Which thickness of a film with (001) faces gives ZnS (P4_2/mnm) the electron affinity I wanted

At what thickness of a film with (001) faces does ZnS (P4_2/mnm) reach an electron affinity of 3.530 eV, within 0.020 eV? I worked it out with PBEsol calculations in VASP 6.6.1. Runs are only possible at 3.8, 7.6, 11.4 and 15.2 Å, so I'll stick to those.

I started at 15.2 Å and got 3.670 eV.

With the first run placed at one end of the range of settings and its result too high, all remaining candidates lie on a single side. Among them, 7.6 Å comes next, and it gives 3.538 eV.

Since this is within the tolerance, I ended the search here.